Searching for a wanted transverse speed of sound across crystals of four elements

Here we search among 9 crystals of four elements for a transverse speed of sound of 2.6 km/s. A result within 0.1 km/s counts as a match. We calculate the candidates one after another with MACE-MPA-0 in MACE. Before we start, it helps to look at the known mean atomic mass of each candidate, listed below.

| candidate | structure | mean atomic mass (u) |
|---|---|---|
| Ni6Cu2AuSn3 | Immm | 86.0 |
| Zr2HfTaO8 | C222 | 55.8 |
| TaVBe2Ga2 | P-6m2 | 64.9 |
| CoNi2Si4Ge2 | Imm2 | 48.2 |
| CaLa2MnO6 | R-3 | 46.9 |
| Al4GaSb2As3 | I-4m2 | 64.6 |
| Mg3ZnSi4O12 | C2 | 22.1 |
| MgZr2P3Cl | P4/mmm | 47.9 |
| Al2Ni2Cu3Pt3 | Pm | 94.7 |

Earlier calculations on crystals of four elements show a trend that guides our choice: crystals of this kind with a higher mean atomic mass mostly have a lower transverse speed of sound.

Our first choice is Zr2HfTaO8, and the calculation gives 2.1 km/s. Too low. So the next pick has a lower mean atomic mass. CaLa2MnO6, with 46.9 u, gives 2.6 km/s. This falls within the tolerance, so the search is complete after two runs, and this crystal is our answer.